Among 12 crystals with the wurtzite structure, we look for one whose minimum direct gap comes to 2.6 eV, allowing 0.2 eV. The minimum direct gap is obtained with B3PW91 in PySCF 2.15.1, candidate by candidate. Relaxation of the crystal structures had been carried out with PBEsol before the present calculations. Each candidate's mean atomic mass is known beforehand and appears in the table below.

```
candidate  mean atomic mass (u)
InP                       72.90
AlN                       20.49
InN                       64.41
AgCl                      71.66
LiBr                      43.42
ZnTe                      96.49
SiSn                      73.40
LiCl                      21.20
AlP                       28.98
CdSe                      95.69
CuCl                      49.50
CdTe                     120.00
```

Earlier results for crystals with the wurtzite structure show that those with a higher mean atomic mass mostly have a smaller minimum direct gap. This trend guides the choice of candidates.

A first calculation, for AlN, yields a minimum direct gap of 6.1 eV. This is too high, so a crystal with a higher mean atomic mass comes next: AgCl, with 71.66 u. It gives 2.6 eV. With this result inside the tolerance, the search among the crystals stops here.